The share of Co replaced by Ni at which Ti2CoW (P4/mmm) attains a chosen Debye temperature

Using UPET 0.3.1 with PET-OMat-S, we looked for the share of Co replaced by Ni at which Ti2CoW (P4/mmm) attains a Debye temperature of 333 K, accepting results within 1 K. Runs are available at 0, 33.3, 66.7 and 100 % and at no other settings.

The first run, at 66.7 %, gives 323 K. This is too low, and a single run does not tell us which way to go, so we made a second run at 0 %. It gives 344 K. A straight line through the last two runs reaches the target at about 35 %. The nearest available setting is 33.3 %, which gives 333 K. This is within the tolerance of the target value, so the search ends here after three runs.